At which pressure does the maximum zone-centre phonon frequency without LO shift of HgCdTe2 (P3m1) come to 157 cm⁻¹, within 1 cm⁻¹? This is answered by LDA calculations carried out in VASP 6.6.1. Runs are restricted to 0, 1, 2 and 4 GPa, and no other settings can be used.

At 0 GPa, a value of 151 cm⁻¹ is obtained.

The opening run at the outermost setting gave too low a value. The search was accordingly continued on the only side left, with 1 GPa, for which 157 cm⁻¹ was obtained. This is within the tolerance, and the search ends.